We searched for the biaxial strain in the (001) plane that brings the in-plane stress of Ta3Ru5W2 (P2/m) to -4.968 GPa within 0.900 GPa, calculating each setting with MACE-MPA-0 in MACE 0.3.16. Calculations are available only at -2, -1, +1 and +2 %, so the answer is limited to these settings.

We started at +1 %, which gives 4.332 GPa.

It is known that more stretching needs more tensile stress. As the value so far is too high, the search turned to -1 %, where the result was -4.702 GPa.

The target, -4.968 GPa, is thus reached within the tolerance after two runs, and the search ends.